# Screening crystals that contain sulfur by density of states near the Fermi level

Which of 11 crystals that contain sulfur has a density of states near the Fermi level of 0.674 states/eV per atom, within 0.020 states/eV per atom? The density of states near the Fermi level is calculated for one candidate at a time with GFN1-xTB in tblite.

We already know the mean atomic mass of each candidate. These values are listed here.

| candidate | structure | mean atomic mass (u) |
|---|---|---|
| Ti3SeS2 | P-6m2 | 47.8 |
| CoMo2S4 | C2/m | 54.2 |
| NbMoS4 | P2/m | 52.8 |
| NbMoS3 | P2_1/m | 57.0 |
| NbMoS4 | R3m | 52.8 |
| NbMo2Se3S3 | P3m1 | 68.7 |
| WS2 | P4_2/mnm | 82.7 |
| NbWMoS6 | Cm | 62.8 |
| TiMoSe2S2 | P-6m2 | 61.0 |
| ZrWSe3S | P3m1 | 90.7 |
| LiMo3S6 | P-3m1 | 48.7 |

Among crystals that contain sulfur, a higher mean atomic mass mostly goes with a lower density of states near the Fermi level, as earlier results show. We use this to choose among the candidates.

1. We start with ZrWSe3S, which gives 0.193 states/eV per atom.
2. To raise the result, we choose a lower mean atomic mass. The candidate WS2 (82.7 u) gives 0.284 states/eV per atom.
3. Linear estimate from the last two results: mean atomic mass about 48.4 u. The nearest remaining candidate, LiMo3S6 at 48.7 u, gives 0.672 states/eV per atom.

No further crystals need to be checked, because this result is within the tolerance. This crystal is the one that was looked for.